At which strain along [001] under uniaxial stress does the volume per atom of MgRh2O4 (spinel) reach 11.406 Å³, within 0.004 Å³? We answered this with calculations using PET-OMat-S in UPET. The available runs are restricted to -3, -2, -1 and 0 %, and intermediate settings were not computed.

Starting at 0 %, we obtain 11.466 Å³. The value so far is too high, and since stretching a crystal usually gives it more volume, the next run moved to −2 %, which gave 11.408 Å³. The result falls within the tolerance, so no further runs are needed. In total the search took two runs.